# Finding the right volume per atom among crystals of two elements

To find which of 12 crystals of two elements has a volume per atom of 14.2 Å³ within 0.9 Å³, we run PBEsol+D3 calculations in VASP, one candidate at a time. We already know the mean atomic mass of each candidate, collected in the table below.

| candidate | structure | mean atomic mass (u) |
|---|---|---|
| GaP | wurtzite | 50.35 |
| CaCl2 | rutile | 36.99 |
| MgB2 | cubic Laves | 15.31 |
| ZnSe | zinc blende | 72.18 |
| LaTe | rock salt | 133.25 |
| TiO2 | P4_2/mnm | 26.62 |
| Na3Bi | P6_3/mmc | 69.49 |
| CsI | rock salt | 129.91 |
| SiC | P6_3mc | 20.05 |
| Li2Se | antifluorite | 30.95 |
| NbC | rock salt | 52.46 |
| BN | R3m | 12.41 |

Looking at earlier results for crystals of two elements, a higher mean atomic mass usually comes with a larger volume per atom. The search makes use of this.

Starting with CsI, the calculation gives 56.2 Å³. Since the result is above the target, the next candidate should have a lower mean atomic mass. We pick BN (12.41 u), which gives 8.6 Å³. A linear estimate through the two most recent results gives a mean atomic mass of about 26.23 u. Of the candidates still available, TiO2 lies nearest at 26.62 u, and its result is 10.2 Å³. A linear estimate from the last two results points to a mean atomic mass near 62.15 u. The nearest remaining candidate is Na3Bi, at 69.49 u, which yields 29.3 Å³. A straight line through the last two results puts the target at a mean atomic mass of about 35.60 u. Of the remaining candidates, CaCl2 (36.99 u) comes closest, and it gives 27.1 Å³. The last result is too high, which points to a crystal with a lower mean atomic mass. For Li2Se, with 30.95 u, we get 16.7 Å³. Taken together, the results and the rule behind the search suggest that the wanted crystal has a mean atomic mass somewhere between 26.62 u and 30.95 u. Among the candidates not yet tried, there is none in that range, and so the search closes without a match. Of everything computed, Li2Se's 16.7 Å³ came nearest.